# MgTe (zinc blende): volume per atom as controlled by biaxial strain in the plane normal to [001]

The aim is to find the biaxial strain in the plane normal to [001] at which MgTe (zinc blende) has a volume per atom of 33.36 Å³ (tolerance 0.03 Å³). Calculations were run with PBEsol in the unnamed code. The available settings are limited to -2.62, -2.51, -2.24, 0, +0.31 and +1.32 %.

Run 1 is at −2.51 % and gives 32.77 Å³. The value so far is too low. Since stretching a crystal usually gives it more volume, the next run used 0 %, which gave 33.36 Å³. As this is close enough to the target of 33.36 Å³, no further runs were needed.